Calculations with SevenNet-l3i5 in SevenNet are made one candidate at a time to find which of 17 crystals that contain gallium has a maximum zone-centre phonon frequency without LO shift of 708.81 cm⁻¹, within 20.00 cm⁻¹. Each candidate is listed below with its mean atomic mass, which is already known.

| candidate | mean atomic mass (u) |
|---|---|
| Ga2In3As5 (C2) | 85.9 |
| Ga2CdO4 (Cc) | 45.1 |
| GaBP2 (P-4m2) | 35.6 |
| ScGa3O6 (R3) | 35.0 |
| V2GaAg4Si (R-3m) | 78.9 |
| Na3Sc3Ga2N6 (P-6) | 30.5 |
| LaScGa2O6 (I-42m) | 41.9 |
| Ga3In2N5 (C2) | 50.9 |
| Sc2AlGaO6 (Cm) | 28.3 |
| Ga3InN4 (P-4m2) | 47.5 |
| AlGa4InSb6 (P3m1) | 95.9 |
| GaBiO4 (P3_121) | 57.1 |
| LaGa3B4O12 (R32) | 29.2 |
| Ga3In2P5 (C2) | 59.4 |
| GaAgHg2S4 (Pmn2_1) | 88.4 |
| GaIn2BiO6 (R3) | 60.4 |
| GaInS2 (P4/mmm) | 62.2 |

As a guide, earlier data on crystals that contain gallium show that the maximum zone-centre phonon frequency without LO shift is mostly lower for those whose mean atomic mass is higher. Candidate 1 is Ga3In2N5, and the result is 604.06 cm⁻¹. Since the value falls short of the target, a crystal with a lower mean atomic mass is chosen next. This is LaScGa2O6, at 41.9 u, which gives 717.37 cm⁻¹. This crystal therefore meets the criterion, and the search stops after two runs.